**Locating the biaxial strain in the (100) plane at which Cd2Hg2Te3S (Pm) attains a required in-plane stress**

The aim here is to find the biaxial strain in the (100) plane for which Cd2Hg2Te3S (Pm) has an in-plane stress of 0.625 GPa, to within 0.100 GPa. Calculations were carried out with LAMMPS at the Stillinger-Weber level. Runs are available at -2.4, -1.2, +1.2 and +2.4 % and at no other settings.

A calculation at -1.2 % gives a value of -0.715 GPa. The value obtained so far is too low. Since more stretching needs more tensile stress, the next run was made at +1.2 %, which gives 0.670 GPa. With the target of 0.625 GPa now matched within the tolerance, the search ends after two runs. Interpolated between the calculated settings, the exact value 0.625 GPa lies at approximately +1.12 %.